**Search over biaxial strain in the (010) plane for a target minimum direct gap in Sc3InO6 (Cm)**

The task is to find the biaxial strain in the (010) plane at which the minimum direct gap of Sc3InO6 (Cm) reaches 3.510 eV, within 0.020 eV, using PBE calculations in VASP. Only the settings 0, +1.2, +2.4 and +3.6 % were available for the runs.

With the setting at +2.4 %, the first result is 3.309 eV.

A second run at 0 % is needed, because the value is too low and one point alone does not show the direction. It gives 3.518 eV. This is within the tolerance, and the search ends after two runs.